On the choice of biaxial strain in the (010) plane that gives AgHgPd2 (C2/m) a desired mean nearest-neighbour distance

Calculations with MACE-MPA-0 in MACE are used to determine the biaxial strain in the (010) plane at which AgHgPd2 (C2/m) attains a mean nearest-neighbour distance of 2.860 Å, to within 0.003 Å. Only the settings -2, -1, 0, +1 and +2 % are open to calculation, which means that the value in question has to be located within this fixed set.

Starting at −1 %, one obtains 2.838 Å.

It is known that stretching a crystal usually moves its atoms apart. With the current value too low, this fixes the side on which the search must continue, and the run with 0 % returned 2.859 Å.

The value is within the tolerance, so the search stops at this point.